Among 10 crystals of space group P-43m, which has a volume per atom of 8.006 Å³? We accept a deviation of 1.000 Å³. The volume per atom comes from r2SCAN calculations in VASP 6.6.1, one candidate at a time.

The candidates and their known mean atomic mass are as follows.

| candidate | mean atomic mass (u) |
|---|---|
| V4Fe4Bi3As | 94 |
| Ge7Sn | 78 |
| Y4Sb2Te3 | 109 |
| GePb7 | 190 |
| ZnCu3S4 | 48 |
| Cu4I3Cl | 84 |
| Si3SnC4 | 31 |
| MgCd3Te4 | 109 |
| InB3N4 | 25 |
| B4AsP3 | 26 |

Earlier results for crystals of space group P-43m link the two properties: a higher mean atomic mass usually means a larger volume per atom. We use this to choose. The first candidate is Y4Sb2Te3. Its volume per atom comes out as 41.137 Å³. The value is too high. Next comes InB3N4, whose mean atomic mass is lower, at 25 u. It gives 8.070 Å³. This crystal fits. No further candidate is needed.